Among 11 crystals that contain selenium, we looked for a crystal whose density came to 6.298 g/cm³, to within 0.100 g/cm³, running MACE-MPA-0 in MACE 0.3.16 for one candidate at a time. The table below gave the mean atomic mass of each candidate, known before the search started.

```
candidate,structure,mean atomic mass (u)
CaTiSeO2,P3m1,40
InGeBiSe4,I-4m2,102
Mg3SeO6,R-3,25
Zr2AuSe4,spinel,99
Cd4SeS3,P-43m,78
Zn2Cu4GeSnSe8,C2,76
GaInTeSe,P4_2/mcm,98
YBiSe2,P4/mmm,114
Pb8TeSe7,C2/m,146
Cd2Hg2SeS3,R3m,100
Mg3Zn2Se5,Immm,60
```

For crystals that contain selenium, earlier results suggested that when the mean atomic mass was higher, the density was mostly higher too. That steered the choice.

The first candidate was GaInTeSe, and its density came out as 5.483 g/cm³. With the result below the target, we chose YBiSe2, which had a higher mean atomic mass at 114 u, and got 7.023 g/cm³. Joining the last two results with a straight line, we put the target at a mean atomic mass of roughly 106 u. We took InGeBiSe4, the closest one left at 102 u, and got 6.322 g/cm³. This was the crystal we wanted, so we stopped there.